# Adjusting strain along [111] under uniaxial stress to reach a chosen uniaxial stress in Mg2PdPt (Heusler)

Question: at which strain along [111] under uniaxial stress does the uniaxial stress of Mg2PdPt (Heusler) reach 1.06 GPa, within 0.20 GPa? Calculations with r2SCAN in VASP are used to find out. Runs can be done only at -1, -0.5, +0.5 and +1 %.

First run at −0.5 %: −0.95 GPa. Current value too low. As more stretching needs more tensile stress, +0.5 % is the setting to try now. It gives 0.92 GPa. This meets the target of 1.06 GPa. Search ends.